The volume per atom of CsCoCuS2 (I-4m2) is to be brought to 20.40 Å³, within 0.03 Å³. The required strain along [001] under uniaxial stress is found by runs with PBEsol, done in VASP 6.6.1. No settings other than 0, +1.5, +3 and +4.5 % can be used for the runs.

The search is started at 0 %. The result is 20.24 Å³. +3 % is chosen next. The reason is that the current value is too low and stretching a crystal usually gives it more volume. The run at +3 % gives 20.57 Å³. From a linear estimate, the target is expected near +1.5 %. So +1.5 % is used, as the closest setting. The result is 20.40 Å³. The tolerance is met, so no further runs are needed.

The following table shows all runs described so far. Earlier runs are placed first.

| strain (%) | volume per atom (Å³) |
|---|---|
| 0 | 20.24 |
| 3 | 20.57 |
| 1.5 | 20.40 |